Among 12 crystals of space group Pm-3m, we look for a density of 7.258 g/cm³ with a tolerance of 0.200 g/cm³. The density of each candidate is calculated with LDA in VASP 6.6.1, one at a time. We already know the mean atomic mass of each candidate. These values are listed here.

\begin{tabular}{lr}
\hline
candidate & mean atomic mass (u) \\
\hline
Hf4C3N & 96 \\
Fe4C & 47 \\
Na3ClO & 24 \\
Sc8Al4Cu3Ag & 48 \\
ZrTi3N4 & 36 \\
NbO & 54 \\
MgSc3O & 35 \\
Ti4C3N & 30 \\
ScAg3C & 76 \\
CdSn3S4 & 75 \\
Zr4C3N & 52 \\
Sc3CuO & 43 \\
\hline
\end{tabular}

Earlier results for crystals of space group Pm-3m show that those with a higher mean atomic mass mostly have a higher density. This rule guides the choice of the next candidate.

1. We start with Sc3CuO, which gives 4.673 g/cm³.
2. Too low. Following the rule of thumb, we pick NbO, with a higher mean atomic mass of 54 u. The result is 7.340 g/cm³.

This result is within the tolerance, so this is the crystal being sought.